## Looking through crystals of three elements for a target Debye temperature

Using r2SCAN+D4 in the unnamed code, we search 11 crystals of three elements for one with a Debye temperature of 205.05 K, allowing a deviation of 10.00 K. Candidates are calculated one at a time.

From earlier calculations, the candidates have the following values of mean nearest-neighbour distance.

```
candidate,mean nearest-neighbour distance (Å)
K4Br3Cl (Im-3m),3.3874
GaAlSb2 (R3m),2.6514
Li3SI (R3),2.5241
AlGaS3 (R3c),2.3667
GaAlSb2 (Pmn2_1),2.6492
GaAlP2 (Pmn2_1),2.3565
In3AsP2 (I-4m2),2.5687
Rb4Br3Cl (Im-3m),3.5213
CuAg3Br4 (P-43m),2.5340
CaMg2Bi2 (P-3m1),2.9877
CaMg2N2 (P-3m1),2.2061
```

Among crystals of three elements, earlier results suggest that the Debye temperature is mostly lower when the mean nearest-neighbour distance is larger. The search makes use of this trend. We begin with In3AsP2. Its Debye temperature comes out as 282.94 K. The value lies above the target. We therefore choose a crystal with a larger mean nearest-neighbour distance, namely GaAlSb2 (R3m) (2.6514 Å), which gives 283.08 K. The result for GaAlSb2 (R3m) went the wrong way, despite the rule of thumb. The mean nearest-neighbour distance alone does not settle the question, so we keep searching. Since the result is above the target, we look for a larger mean nearest-neighbour distance. K4Br3Cl, at 3.3874 Å, gives 206.51 K. That is close enough to 205.05 K, and the search among the crystals is complete.